Matching a wanted band gap among crystals of space group R-3

Here the aim is to find, among 10 crystals of space group R-3, one with a band gap of 5.177 eV, within 0.200 eV. The calculations use PBEsol in VASP and cover one candidate at a time.

The table below lists the formation energy of each candidate. These values come from earlier calculations.

```
candidate  formation energy (eV/atom)
LiNbCl6                         −1.43
Zr7Pb2O16                       −3.17
ZnMoO3                          −1.67
La2MnFeO6                       −2.62
MgTiBi2O6                       −2.16
IrRu3Se8                        −0.45
MgGeH6                           0.16
Ba2Zr7O16                       −3.47
NaBiO3                          −1.24
CaMgSi2O6                       −2.91
```

Earlier results for crystals of space group R-3 show that those with a higher formation energy mostly have a smaller band gap. This guides the choice.

The first candidate is MgGeH6. Its band gap comes out as 0.264 eV. The result is too low. The next candidate is CaMgSi2O6, with a lower formation energy of −2.91 eV/atom. It gives 5.240 eV. So this crystal meets the target of 5.177 eV. The search stops.